The question here is which biaxial strain in the (0001) plane gives MgSiO3 (R-3) a maximum zone-centre phonon frequency without LO shift of 756 cm⁻¹, within 3 cm⁻¹, and we settled it with PBEsol calculations in the unnamed plane-wave code. The available runs are restricted to -1.5, 0, +1.5 and +3 %, and intermediate settings were not computed.

We started at 0 %, which gives 773 cm⁻¹.

The value is above the target, but a single run gives no direction, so we tried +3 % next and obtained 738 cm⁻¹.

From a straight line through the two latest points, the target should lie at about +1.5 %. The closest setting, +1.5 %, gives 755 cm⁻¹.

The target, 756 cm⁻¹, is thus reached within the tolerance after three runs, and the search ends.